We have 14 crystals of two elements. We want one with a volume per atom of 38.0 Å³, give or take 1.0 Å³. Each candidate is calculated in turn, using PBE in VASP. To guide the choice, we use the mean atomic mass. It is known for all candidates, as listed below.

```
candidate    structure  mean atomic mass (u)
Sn4P              I4/m                 101.2
In3P2               Cm                  81.3
Pt2Te         P6_3/mmc                 172.6
NbI          rock salt                 109.9
AlTl2           P6/mmm                 145.2
LiH3             Im-3m                   2.5
GaSe5           P6/mmm                  77.4
Be6S                P1                  12.3
CsCd2      cubic Laves                 119.2
ScAl3           I4/mmm                  31.5
TaBe             Fd-3m                  95.0
InCd2           I4/mmm                 113.2
Cs4In            P-43m                 129.3
MgH2              Pnnm                   8.8
```

We can use a trend seen in crystals of two elements. Those with a higher mean atomic mass mostly have a larger volume per atom. We start with NbI. The result is 23.9 Å³. To bring the value up, the next candidate has a higher mean atomic mass: Cs4In (129.3 u). The result is 97.6 Å³. Fit a straight line to the last two points. The target falls at a mean atomic mass of roughly 113.6 u. We pick InCd2 (113.2 u), the nearest one left. We get 25.0 Å³. Draw a straight line through the last two results. It puts the target at a mean atomic mass of about 116.1 u. Of the candidates left, CsCd2 comes nearest, at 119.2 u. It gives 38.0 Å³. This crystal meets the target, 38.0 Å³, and we stop after four runs.